Which of the crystals that contain magnesium has the wanted longitudinal speed of sound

The question was which of 14 crystals that contain magnesium had a longitudinal speed of sound of 4.776 km/s, within 0.100 km/s. I calculated the longitudinal speed of sound for one candidate at a time with PBEsol in VASP 6.6.1.

The table below lists the volume per atom of each candidate, taken from earlier calculations.

```json
[
  {"candidate": "YbMg2Sb2", "structure": "P-3m1", "volume per atom (Å³)": 27.44},
  {"candidate": "MgPb3S4", "structure": "Pm-3m", "volume per atom (Å³)": 24.11},
  {"candidate": "Mg3BeSe4", "structure": "P-43m", "volume per atom (Å³)": 23.58},
  {"candidate": "MgAl4CdO8", "structure": "F-43m", "volume per atom (Å³)": 10.07},
  {"candidate": "Mg2Zn3CdS6", "structure": "P31m", "volume per atom (Å³)": 21.19},
  {"candidate": "MgZr2As3Cl", "structure": "P4/mmm", "volume per atom (Å³)": 21.59},
  {"candidate": "NaMgF3", "structure": "cubic perovskite", "volume per atom (Å³)": 11.85},
  {"candidate": "CaMg2AsN", "structure": "P4/mmm", "volume per atom (Å³)": 16.93},
  {"candidate": "MgCd2C3N6", "structure": "C2/m", "volume per atom (Å³)": 12.31},
  {"candidate": "Mg2HgC3N6", "structure": "C2/m", "volume per atom (Å³)": 11.79},
  {"candidate": "MgZnCd2Te4", "structure": "P3m1", "volume per atom (Å³)": 32.49},
  {"candidate": "MgHfO3", "structure": "R32", "volume per atom (Å³)": 11.35},
  {"candidate": "MgCdGe2As4", "structure": "I-4", "volume per atom (Å³)": 24.82},
  {"candidate": "Mg4Te3Se", "structure": "Cm", "volume per atom (Å³)": 31.44}
]
```

I relied on a trend seen in earlier results for crystals that contain magnesium: a larger volume per atom mostly came with a lower longitudinal speed of sound.

My first pick was NaMgF3, with a result of 6.850 km/s. Since the value was too high, I went for Mg3BeSe4, with a larger volume per atom of 23.58 Å³. It came out at 4.818 km/s. That was within the tolerance of the target, so this crystal was the one I was looking for.